**Selecting from crystals of space group P3m1 that contain nitrogen by minimum direct gap**

Search over 9 crystals of space group P3m1 that contain nitrogen for a minimum direct gap of 0.88 eV, within 0.10 eV. One LAK calculation per candidate, run in VASP. The candidates and their volumes per atom, as found in earlier calculations, are as follows.

```
candidate  volume per atom (Å³)
Al2GaB3N6                  8.47
In2BN3                    12.92
AlB2PN2                    9.68
ScInN2                    15.47
ScAlN2                    12.64
GaAlN2                    11.14
AlGaPN                    15.51
ScGaInN3                  11.41
YScAlN3                   11.63
```

In earlier results for crystals of space group P3m1 that contain nitrogen, volume per atom and minimum direct gap mostly move in opposite directions: a larger volume per atom goes with a smaller minimum direct gap. The next candidate is chosen on that basis. The first candidate is GaAlN2. Its minimum direct gap comes out as 3.65 eV. Too high, so a crystal with a larger volume per atom is next: AlGaPN (volume per atom 15.51 Å³). It gives 0.22 eV. From the last two results on a straight line, the target lies at about 14.67 Å³ in volume per atom. The run on ScInN2 (15.47 Å³) gives 1.97 eV. Outcome of the search: no match. By the guiding rule and the data, the wanted volume per atom lies between 15.47 Å³ and 15.51 Å³, and no untried candidate has a value between these two. Runs made: three runs. Closest value: 0.22 eV, for AlGaPN.